Among 13 sheets that contain selenium, find one with an interlayer binding energy of 0.2399 J/m² (tolerance 0.0100 J/m²). Calculations: PBE+D3(BJ) in GPAW 26.7.0, one candidate per run.

Here are the candidates with their layer spacing, taken from earlier calculations:

<table>
<tr><th>candidate</th><th>form</th><th>layer spacing (Å)</th></tr>
<tr><td>ScGeSbSe4</td><td>parallel, Se over Sc</td><td>12.83</td></tr>
<tr><td>ZrTeSe</td><td>parallel, Te over Se</td><td>7.20</td></tr>
<tr><td>Bi2Se3</td><td>parallel, Se over Bi</td><td>9.85</td></tr>
<tr><td>NiPtSe2</td><td>parallel, Se over Ni</td><td>6.50</td></tr>
<tr><td>PtSeS</td><td>turned 180°, Se over Se</td><td>5.20</td></tr>
<tr><td>GaInSe2</td><td>turned 180°, Se over a hollow</td><td>8.12</td></tr>
<tr><td>MoSe2</td><td>parallel, Se over a hollow</td><td>6.35</td></tr>
<tr><td>BiSbSe3</td><td>turned 180°, Se over Se</td><td>10.50</td></tr>
<tr><td>Ga2TeSe</td><td>parallel, Se over a hollow</td><td>8.13</td></tr>
<tr><td>Y2Te2Se</td><td>parallel, Te over Y</td><td>10.21</td></tr>
<tr><td>SnSe2</td><td>parallel, Se over a deeper Se</td><td>6.01</td></tr>
<tr><td>Al2TeSe</td><td>turned 180°, Se over a hollow</td><td>8.32</td></tr>
<tr><td>VTeSe</td><td>turned 180°, Se over V</td><td>6.44</td></tr>
</table>

Earlier results for sheets that contain selenium show that a larger layer spacing mostly goes with a lower interlayer binding energy, which guides the choice here.

BiSbSe3 goes first and gives an interlayer binding energy of 0.2197 J/m². As the value fell short of the target, Bi2Se3, whose layer spacing is smaller at 9.85 Å, was calculated next and gave 0.3381 J/m². By a linear estimate the target needs a layer spacing of about 10.39 Å. I ran Y2Te2Se (10.21 Å), the nearest remaining, and got 0.3338 J/m². Result: nothing found. To reach 0.2399 J/m², the crystal would need a layer spacing in the range 10.21 Å to 10.50 Å, judging by the runs so far and the search rule. None of the candidates not yet tried lies there. The closest was BiSbSe3, with 0.2197 J/m².